**Screening crystals of space group F-43m for a target volume per atom**

Search among 17 crystals of space group F-43m for a volume per atom of 20.77 Å³, within 0.90 Å³. Method: PBE in VASP, one candidate per run.

Candidates and their known mean atomic mass:

```
candidate,mean atomic mass (u)
Mo2Te,106.50
B5C2,11.15
Ge5As,73.01
CsI4,128.10
ZnSe5,76.71
Si2Sn,58.29
LiIrP4,53.84
Si6Sn,41.03
FeBiO4,54.80
HfSeS4,64.28
NiCuF4,33.04
ZrTaS4,66.74
InRu2,105.65
SnH5,20.62
Ta2H,120.97
SiTe2,94.43
La4ZnCu,114.09
```

The choice relies on earlier results for crystals of space group F-43m: where the mean atomic mass is higher, the volume per atom is mostly larger.

First candidate: La4ZnCu. Its volume per atom is 31.08 Å³. Above target. ZnSe5, whose mean atomic mass is lower at 76.71 u, gives 21.80 Å³. The last two results, joined by a straight line, place the target near a mean atomic mass of 72.56 u. Ge5As, with 73.01 u, is closest of those left. Result: 20.14 Å³. This crystal matches the target of 20.77 Å³. The search ends after three runs.